My goal was to find, among 17 films with (11-20) faces, one whose ionisation energy comes to 6.25 eV within 0.07 eV. I ran LDA calculations in Quantum ESPRESSO for one candidate at a time. Here is the band gap for each candidate, taken from earlier calculations:

| candidate | crystal structure | film | band gap (eV) |
|---|---|---|---|
| Al2In3AsP4(11-20) | R3m | 4.0 Å | 1.799 |
| La2AlGaO6(11-20) | R-3 | 10.8 Å | 3.338 |
| Mg3ZnO4(11-20) | P3m1 | 8.0 Å | 2.333 |
| GaInSbAs(11-20) | P3m1 | 4.2 Å | 1.330 |
| RbLiO(11-20) | P6_3/mmc | 3.4 Å | 0.960 |
| InN(11-20) | wurtzite | 5.2 Å | 0.345 |
| GaInSb2(11-20) | R3m | 4.4 Å | 0.972 |
| ZnCdO2(11-20) | R3m | 5.0 Å | 1.022 |
| MgZnSe2(11-20) | R3m | 4.0 Å | 2.656 |
| Zn2CdSe3(11-20) | P3m1 | 6.1 Å | 1.678 |
| Ge3C(11-20) | P3m1 | 8.9 Å | 0.221 |
| AlGa4P5(11-20) | R3m | 5.7 Å | 0.276 |
| Al3In2As3P2(11-20) | R3m | 6.1 Å | 0.350 |
| Li5Br2Cl3(11-20) | R-3m | 7.2 Å | 4.589 |
| HgCdTe2(11-20) | P3m1 | 9.1 Å | 1.113 |
| Cd2TeSe(11-20) | P3m1 | 8.8 Å | 1.446 |
| GaAlN2(11-20) | P3m1 | 6.2 Å | 2.296 |

The choice was guided by earlier results on films with (11-20) faces: those with a larger band gap mostly also have a higher ionisation energy.

1. First up was ZnCdO2(11-20), at 5.95 eV.
2. As the last result was too low, the search moved to a larger band gap and took Cd2TeSe(11-20) (1.446 eV), giving 5.72 eV.
3. This didn't follow the rule: Cd2TeSe(11-20) took me further from the target. Evidently band gap doesn't decide everything, so I continued. As the last result was too low, the search moved to a larger band gap and took Mg3ZnO4(11-20) (2.333 eV), giving 5.66 eV.
4. Mg3ZnO4(11-20) moved the result away from the target despite its band gap, which shows that band gap isn't the whole story. The search went on from there. As the last result was too low, the search moved to a larger band gap and took MgZnSe2(11-20) (2.656 eV), giving 6.26 eV.

That makes this the crystal I was after, matching 6.25 eV closely enough.